Target: a volume per atom of 12.605 Å³ for ZrTi3O8 (Cm), within 0.100 Å³. Variable: pressure. Method: CHGNet 0.3.0 in the chgnet package. The set of possible settings is fixed. It consists of 0, 5, 10 and 20 GPa.

At 10 GPa, the first run gives 12.233 Å³. Because pressure lowers the volume per atom and the current value is too low, the next setting to try is 0 GPa. This yields 13.012 Å³. Draw a straight line through the last two results. It meets the target at roughly 5.2 GPa. Next run: 5 GPa, giving 12.628 Å³. This lies within the tolerance. The search ends.